**Tuning the density of states near the Fermi level of WMoSi2Ge2 (C2/m) by thickness of a film with (100) faces**

Using PBE in SIESTA, we search for the thickness of a film with (100) faces that gives WMoSi2Ge2 (C2/m) a density of states near the Fermi level of 1.052 states/eV per atom, within 0.030 states/eV per atom. Calculations were possible only at 4, 8.1, 12.1 and 16.2 Å.

The first run, at 8.1 Å, gives 0.652 states/eV per atom. That is too low, and one run does not tell us which way to go, so a second run follows at 16.2 Å. It gives 0.475 states/eV per atom. The last change took us further from the target, so 4 Å, on the other side, comes next. It gives 1.034 states/eV per atom. Since the result now agrees with the target within the tolerance, no further runs are needed.